**Density of crystals of two elements: search for a target value**

Which of 12 crystals of two elements has a density of 15.079 g/cm³, within 0.300 g/cm³? Candidates were calculated one at a time with PBE in the unnamed code. Known values of the mean atomic mass for the candidates were as follows:

| candidate | structure | mean atomic mass (u) |
|---|---|---|
| InO5 | F-43m | 32 |
| TaSi2 | C2 | 79 |
| Hf2H3 | P6/mmm | 72 |
| PbF2 | anatase | 82 |
| Cd3S5 | P-62m | 62 |
| B3N2 | R-3m | 12 |
| WF3 | R-3m | 60 |
| GeN | rock salt | 43 |
| BeTe | P6/mmm | 68 |
| GaIr2 | cubic Laves | 151 |
| AlN | Pm-3m | 20 |
| Sr2Sc | cubic Laves | 73 |

The candidates were ordered using earlier results for crystals of two elements: in those, a higher mean atomic mass mostly meant a higher density.

Hf2H3 came first and gave a density of 10.347 g/cm³.

The value was below the target. A higher mean atomic mass was needed, and GaIr2, at 151 u, gave 15.136 g/cm³.

This one fell within the tolerance and was taken as the result of the search for 15.079 g/cm³.